To find a crystal with an elastic constant C12 of 58.33 GPa, within 5.00 GPa, candidates from a set of 12 crystals that contain lutetium are calculated one by one. The calculations use MACE-MPA-0 in MACE.

For each candidate, the mean nearest-neighbour distance is already known from previous calculations. These values are listed below.

| candidate | mean nearest-neighbour distance (Å) |
|---|---|
| LuAl5 (P6/mmm) | 2.780 |
| LuScTa2O8 (I-4) | 1.956 |
| La2LuYO6 (P3m1) | 2.341 |
| LuInN2 (P4/mmm) | 2.353 |
| LuHg (CsCl type) | 3.158 |
| Lu2ScAlO6 (P4/mmm) | 2.027 |
| Lu2CuO4 (I4/mmm) | 2.082 |
| LuYO3 (R-3c) | 2.182 |
| Lu2Ge2O7 (Fd-3m) | 1.981 |
| Lu2MgAl (Heusler) | 3.129 |
| CeLu2H9 (P-3m1) | 2.153 |
| LuPtBi (half-Heusler) | 2.876 |

Among crystals that contain lutetium, earlier results suggest that the elastic constant C12 mostly falls as the mean nearest-neighbour distance rises. The search uses this to choose the next candidate.

1. The search begins with Lu2Ge2O7, which gives 116.03 GPa.
2. Too high, so the next choice is Lu2ScAlO6, whose mean nearest-neighbour distance is larger (2.027 Å). The result is 141.46 GPa.
3. Lu2ScAlO6 did not follow the rule of thumb: its result lies further from the target. The mean nearest-neighbour distance is therefore not all that matters. The search goes on. To bring the result down, the search picks a crystal with a larger mean nearest-neighbour distance: Lu2CuO4 (2.082 Å). It gives 166.20 GPa.
4. Against the rule of thumb, the result moved away from the target with Lu2CuO4. The mean nearest-neighbour distance does not account for everything, so the search goes on. To bring the result down, the search picks a crystal with a larger mean nearest-neighbour distance: CeLu2H9 (2.153 Å). It gives 61.40 GPa.

With this result the search is complete. It took four runs in total.